Calculations with PBE in the unnamed code serve to locate the biaxial strain in the (001) plane at which Ba2ScTaO6 (P4/mmm) reaches a volume per atom of 13.86 Å³, within 0.03 Å³. Only the settings -3.6, -2.4, -1.2 and 0 % were available for the runs.

A first run is made at 0 % and gives 14.29 Å³.
With the value too high, the choice of the next setting follows from the fact that stretching a crystal usually gives it more volume. It is −2.4 %, with a result of 13.84 Å³.
With 13.84 Å³ at −2.4 %, the target is met after two runs.
Interpolation between the runs puts the setting for exactly 13.86 Å³ at about −2.29 %.